A target in-plane Young's modulus among single layers

Among 9 single layers I want to find one with an in-plane Young's modulus of 280.6 N/m, within 5.0 N/m. The in-plane Young's modulus is computed with revPBE+D3(BJ) in CP2K for one candidate after another. For each candidate the mean nearest-neighbour distance is already available from earlier calculations. I list them here.

| candidate | mean nearest-neighbour distance (Å) |
|---|---|
| Bi2Te3 | 3.089 |
| BP | 1.844 |
| BN | 1.447 |
| InSe | 2.680 |
| Bi2Se3 | 2.898 |
| InTe | 2.835 |
| Bi2S3 | 2.781 |
| BSb | 2.148 |
| BAs | 1.948 |

Within single layers, earlier results point to a trend: the mean nearest-neighbour distance and the in-plane Young's modulus mostly move in opposite directions. I choose the next candidate with this in mind.

1. Starting with BSb, I get 90.5 N/m.
2. Too low, then. I move to BN, whose mean nearest-neighbour distance is smaller at 1.447 Å, and get 278.0 N/m.

That meets the target 280.6 N/m within the tolerance, so the search ends with this crystal.